We want to know the biaxial strain in the (100) plane for which the Fermi velocity of NiPt (P4/mmm) comes to 4.06 ×10⁵ m/s within 0.01 ×10⁵ m/s. Calculations with r2SCAN, carried out in the unnamed plane-wave code, will tell us. Keep in mind that runs are available only at -1.2, 0, +1.2 and +2.4 %, so the answer has to be one of these values.

At -1.2 %, where we start, the calculation gives 4.19 ×10⁵ m/s.
Since the first run already sat at an end of the range and came out too high, the search can only move the other way. 0 % gives 4.11 ×10⁵ m/s.
If we draw a straight line through the two most recent results, it meets the target near +0.8 %. We therefore run at +1.2 %, the closest setting we can use, and get 4.06 ×10⁵ m/s.
This meets the target of 4.06 ×10⁵ m/s within the tolerance, and the search is complete.